Among 11 films that contain tin, the one with an ionisation energy of 8.5 eV, within 0.1 eV, was sought by calculating one candidate after another with r2SCAN+rVV10 in VASP. The crystal structures used here had been relaxed beforehand with r2SCAN. Known from earlier work, the band gap of each candidate appears in the table below.

```
candidate	crystal structure	film	band gap (eV)
SiSn(11-20)	wurtzite	8.4 Å, H-capped	1.7
GeSnN2(010)	Ima2	11.5 Å	0.8
GeSnTeSe(11-20)	R3m	8.4 Å	0.9
SnPb2Se3(100)	Immm	4.3 Å	1.6
BeSnAs2(110)	I-42d	15.8 Å	0.6
SnSiO4(010)	P2_12_12	4.9 Å	3.6
HfSnO4(001)	P2_1/c	10.7 Å	3.0
SnO2(001)	Fd-3m	8.9 Å	1.6
GeSnSeS(11-20)	R3m	4.0 Å	1.3
BaAg2SnS4(010)	I222	3.6 Å	2.4
Cs2SnCl6(111)	Fm-3m	17.9 Å	3.3
```

The choice of candidates was guided by a trend seen earlier for films that contain tin: where the band gap is larger, the ionisation energy is mostly higher as well.

The first candidate is BeSnAs2(110), whose ionisation energy comes out as 5.1 eV.

Being too low, the result leads to Cs2SnCl6(111), a candidate with a larger band gap of 3.3 eV. Its calculation gives 7.1 eV.

The value is too low, which points to a crystal with a larger band gap, and SnSiO4(010), whose band gap is 3.6 eV, yields 8.4 eV.

This is the crystal that was sought, and the search ends here.